The biaxial strain in the (001) plane at which Sr2CaF6 (Immm) reaches a target volume per atom

The aim is to find the biaxial strain in the (001) plane that gives Sr2CaF6 (Immm) a volume per atom of 16.028 Å³, to within 0.030 Å³. We run calculations with PBE+D3 in SIESTA 5.4.2 to find it. Only the following settings are possible for the runs: 0, +1.2, +2.4 and +3.6 %.

The first run is at 0 %. It gives 15.400 Å³. It is known that stretching a crystal usually gives it more volume. The current value is too low, so the next setting was +2.4 %. This run gave 15.824 Å³.

We draw a straight line through the last two results. It meets the target at about +3.6 %. So we run at +3.6 %, the closest available setting, and get 16.046 Å³. So the target of 16.028 Å³ is met within the tolerance. It took three runs.